## Tuning the band gap of Mo2SeS3 (P3m1) by strain along [11-20] under uniaxial stress

Which strain along [11-20] under uniaxial stress brings the band gap of Mo2SeS3 (P3m1) to 0.669 eV, within 0.005 eV? PBE+D3(BJ) calculations in GPAW 26.7.0 are made at several settings to find out. Runs are available only at 0, +1.2, +2.4 and +3.6 %.

The first run, at 0 %, gives 0.680 eV. The starting setting lay at the limit of the range, and its value exceeded the target. All remaining candidates lay on one side of it. +2.4 % was tried next and gave 0.599 eV. The target lies between the results at 0 % and +2.4 %, so the next run is at +1.2 %. It gives 0.668 eV. This meets the target of 0.669 eV within the tolerance, and the search stops after three runs. The runs, interpolated, put exactly 0.669 eV at about +1.10 %.

The runs described above are collected below in chronological order.

```
strain (%)  band gap (eV)
0                   0.680
2.4                 0.599
1.2                 0.668
```